# Matching a wanted formation energy among crystals of space group P-6m2 that contain selenium

My aim was a crystal with a formation energy of −0.526 eV/atom, within 0.020 eV/atom, chosen from 10 crystals of space group P-6m2 that contain selenium. I calculated each candidate's formation energy in turn with LDA in the unnamed plane-wave code.

The table below lists the mean nearest-neighbour distance for every candidate, taken from earlier calculations.

```
candidate     mean nearest-neighbour distance (Å)
TaMoSe4                                      2.53
TaMo2SnSe6S2                                 2.55
ReMoSe4                                      2.50
TaNbW2Se4S4                                  2.48
TaMo2SnSe8                                   2.58
TiNbW2Se4S4                                  2.47
NbW2MoSe4S4                                  2.46
WMoSe4                                       2.51
PtMoSe4                                      2.52
NbMoSe2S2                                    2.46
```

To pick the next candidate, I leaned on a pattern seen in earlier results for crystals of space group P-6m2 that contain selenium: where the mean nearest-neighbour distance is larger, the formation energy is mostly higher as well. The search opens with TaMoSe4, whose formation energy turns out to be −0.773 eV/atom. Since the value is too low, I chose TaMo2SnSe8, with a mean nearest-neighbour distance of 2.58 Å, which is larger. The result is −0.529 eV/atom. That value is what I was looking for, so the search ends with this crystal.